What we want is the pressure at which Au2S (Pn-3m) has a minimum direct gap of 2.88 eV, give or take 0.01 eV. To find it, we run HSE06 calculations in VASP 6.6.1. Here the choice is fixed in advance: a run is possible at 0, 1, 2 and 4 GPa and at no other setting.

Our first run is at 0 GPa, and it returns 3.01 eV. Look at where we started: an end of the range, and the value was already too high. Only one direction is left, so we go to 1 GPa, which gives 2.94 eV. If the change were linear, the target would be at about 1.9 GPa. Nearest to that is 2 GPa, and the run there gives 2.88 eV. That is within the tolerance, so we stop.